This section looks for the biaxial strain in the (001) plane at which the density of Ca4Sb2O (I4/mmm) is 3.988 g/cm³, within 0.008 g/cm³. All runs use r2SCAN in VASP. Calculations can be carried out only at the following settings: -3, -2, -1 and 0 %.

The first run, at 0 %, gives 3.874 g/cm³. At this stage the value is too low. Given that stretching a crystal usually lowers its density, -1 % is the setting to try next, and it gives 3.929 g/cm³. Drawing a straight line through the last two results points to about -2.1 %. At -2 %, the nearest setting available, the result is 3.985 g/cm³. This is within the tolerance of the target, and the search ends.

In order of execution, the runs discussed so far are summarized below.

\begin{tabular}{lr}
\hline
strain (\%) & density (g/cm³) \\
\hline
0 & 3.874 \\
-1 & 3.929 \\
-2 & 3.985 \\
\hline
\end{tabular}